### Searching crystals that contain indium for a target elastic constant C11

We search among 10 crystals that contain indium for one with an elastic constant C11 of 326.8 GPa within 10.0 GPa, computing one candidate at a time with PBE in VASP.

Before the search starts, we list the volume per atom of each candidate from earlier calculations.

\begin{tabular}{lr}
\hline
candidate & volume per atom (Å³) \\
\hline
Sc4InN5 (I4/m) & 11.8 \\
Y2GaInN4 (P-42m) & 16.0 \\
GaInS2 (P4/mmm) & 20.9 \\
BaIn2SbP (P6\_3mc) & 33.1 \\
AlIn2SbAs2 (I-4m2) & 29.5 \\
InAgPCl (P3m1) & 27.2 \\
CaIn2SbP (P6\_3mc) & 29.2 \\
GaInN2 (P4/mmm) & 11.6 \\
InPd (CsCl type) & 18.1 \\
Li5InP (P4/mmm) & 17.7 \\
\hline
\end{tabular}

Among crystals that contain indium, a larger volume per atom has mostly gone together with a lower elastic constant C11 in earlier results, and the search makes use of this.

1. We start with Y2GaInN4. The calculation gives 151.3 GPa.
2. The result lies below the target. We move to a smaller volume per atom and choose GaInN2 (11.6 Å³), which yields 333.6 GPa.

The value meets the target of 326.8 GPa within the tolerance, so this crystal is the one we want.